We look for a crystal with an effective hole mass of 1.080 mₑ, allowing 0.100 mₑ. There are 12 candidates, all sheets that contain sulfur. The calculations use r2SCAN+rVV10 in VASP 6.6.1, one candidate at a time. Before these calculations, the structures were relaxed with r2SCAN+D3(BJ). The table below gives the band gap for each candidate. The values come from earlier calculations.

| candidate | form | band gap (eV) |
|---|---|---|
| Hf2Se3S | 2 layers | 0.9 |
| W2SeS3 | 2 layers | 1.5 |
| PtSn2S6 | 2 layers | 1.7 |
| HfSeS | single layer | 1.0 |
| LuBiS2O | 2 layers | 0.8 |
| WSeS | single layer | 1.8 |
| WMo3S8 | 2 layers | 1.3 |
| Ga2SeS | single layer | 2.7 |
| WS2 | 4 layers | 1.3 |
| Mo2SeS3 | 2 layers | 1.2 |
| InS | 2 layers | 1.8 |
| Hf2Sn2Se5S3 | single layer | 1.2 |

The rule for sheets that contain sulfur is simple. A larger band gap mostly comes with a larger effective hole mass. So band gap guides the search.

1. We begin with Hf2Se3S and get 0.208 mₑ.
2. That is too low. So a crystal with a larger band gap is next: Mo2SeS3, with 1.2 eV. It gives 0.955 mₑ.
3. The value is too low. A larger band gap should help, so we try WMo3S8 (1.3 eV). It gives 1.036 mₑ.

This crystal matches the target. The search ends.